**Shear modulus among crystals that contain magnesium**

We look among 14 crystals that contain magnesium for one with a shear modulus of 43.1 GPa, within 4.0 GPa. Each candidate is calculated separately with MACE-MPA-0+D3(BJ) in MACE. The table below lists the formation energy for each candidate, taken from earlier calculations.

```
candidate     structure  formation energy (eV/atom)
Mg2SiGeN4           I-4                       -1.04
MgZnCdO3             Cm                       -1.85
MgZnO2             P3m1                       -2.21
Mg2Hg4Te3Se3       P3m1                       -0.42
Mg5CdTe5Se           Cm                       -0.79
MgZnCdSe3          P3m1                       -0.82
Mg3Zn4CdO8         P3m1                       -1.99
Mg2GeSnO6            R3                       -2.32
MgGeN2             R-3m                       -0.57
Mg4SiGeO8         F-43m                       -2.79
Mg3Zn4O7           Imm2                       -2.11
MgZn3CdTe5          R3m                       -0.45
MgAl2Se2S2         R-3m                       -1.16
MgZnCd2O4          P3m1                       -1.63
```

Previous results for crystals that contain magnesium indicate that the shear modulus is mostly lower when the formation energy is higher. That helps us choose among the candidates.

For Mg3Zn4CdO8, the first crystal we calculate, the shear modulus is 36.0 GPa. With the value too low, the next choice is Mg3Zn4O7, which has a lower formation energy of -2.11 eV/atom and gives 42.4 GPa. We have found the crystal we were looking for, after two runs.